The task was to set the strain along [1-100] under uniaxial stress so that ZrSnSe2S2 (P3m1) had a uniaxial stress of -1.8 GPa, within 0.2 GPa. Calculations with PBE+D3(BJ) in VASP answered it. The answer had to come from runs at -2, -1, +1 and +2 %. Those were the only settings allowed.

We started at +1 %. The result was 1.1 GPa.

The current value was too high. The next step followed from the fact that more stretching needs more tensile stress. We chose -2 %. It gave -2.3 GPa.

One result at -2 % was on one side and one at +1 % on the other. We ran at -1 %, between them, and got -1.1 GPa.

Results for the neighbouring settings -2 % and -1 % bracketed the target of -1.8 GPa. Neither was close enough. The best was -2 %, with -2.3 GPa. A straight line between the two results hit the target at about -1.6 %. No setting was found.